### Biaxial strain in the (001) plane as a means to set the volume per atom of Ba5In4Te4S7 (Imm2)

At which biaxial strain in the (001) plane does the volume per atom of Ba5In4Te4S7 (Imm2) reach 31.5 Å³, within 0.1 Å³? We answer this with PBEsol calculations in VASP. The accessible settings are restricted to -1, 0, +1 and +2 %.

Starting at 0 % gives 30.7 Å³. With the value too low, the next step follows from physics: stretching a crystal usually gives it more volume. Hence +1 %, giving 31.1 Å³. A linear estimate from the last two runs points to about +2.0 %. We run the nearest setting, +2 %, and obtain 31.5 Å³. This meets the target of 31.5 Å³ within tolerance, ending the search after three runs.